The question is which of 9 sheets that contain lead has an ionisation energy of 5.33 eV, within 0.08 eV. The ionisation energy is calculated with LDA in GPAW, one candidate at a time. The structures used here come from an earlier relaxation with rev-vdW-DF2. The table below lists the band gap of each candidate. These values come from earlier calculations.

| candidate | form | band gap (eV) |
|---|---|---|
| PbI2 | 4 layers | 2.16 |
| PbSe | single layer | 1.12 |
| PbBi2Te4 | parallel, Te over Bi | 0.67 |
| Sn2PbO3 | 2 layers | 1.36 |
| CdPbBr4 | 2 layers | 2.73 |
| GePbPBr | single layer | 0.68 |
| PbHClO | single layer | 3.21 |
| PbCl2 | turned 180°, Cl over Cl | 2.81 |
| PbSeO3 | 2 layers | 3.10 |

The choice of candidate relies on earlier results for sheets that contain lead. In those results, the ionisation energy is mostly higher where the band gap is larger. The first candidate is PbCl2. Its ionisation energy comes out as 7.21 eV. The value exceeds the target. The search moves to a smaller band gap. GePbPBr has 0.68 eV and gives 5.47 eV. The result is above the target. The next candidate should have a smaller band gap. That is PbBi2Te4, at 0.67 eV, which gives 5.35 eV. The result is within the tolerance of the target. This crystal is the answer, found after three runs.